In this exercise we look for the shear strain between [0001] and [1-100] at which ScTaN2 (P6_3/mmc) has a mean nearest-neighbour distance of 2.171 Å, within 0.002 Å. The calculations are done with PBEsol in VASP 6.6.1. In this exercise the calculations can be carried out only at the settings 0, +1.5, +3 and +4.5 %, so the answer must be chosen from among these values.

The first run, at 0 %, gives 2.196 Å. The first run sat at the very edge of the available settings, and its value came out too high. That leaves only one direction in which to move, so the next run uses +1.5 %. The result is 2.183 Å.

A straight line through the last two runs reaches the target at about +2.9 %. The nearest available setting is +3 %, and it gives 2.170 Å. The result lies within the tolerance, and the search for 2.171 Å is complete after three runs.